We want to find the biaxial strain in the (0001) plane at which LiMg7 (P-6m2) has a mean nearest-neighbour distance of 3.164 Å, to within 0.001 Å, using MEAM in LAMMPS. Runs are only possible at the following settings: -1.5, -1, -0.5 and 0 %.

The first run, at 0 %, gives 3.166 Å.

Our current value is too high. Physics points the way here: stretching a crystal usually moves its atoms apart. Following that, we moved to -1 % and obtained 3.148 Å.

Since the results at -1 % and 0 % bracket the target, we try -0.5 %, which lies between them, and get 3.161 Å.

The target of 3.164 Å lies between the results for -0.5 % and 0 %, two neighbouring settings, and neither is close enough to count. The search therefore ends with 0 % as the closest setting, at 3.166 Å. Linear interpolation between the two results suggests the target would be reached at about -0.20 %.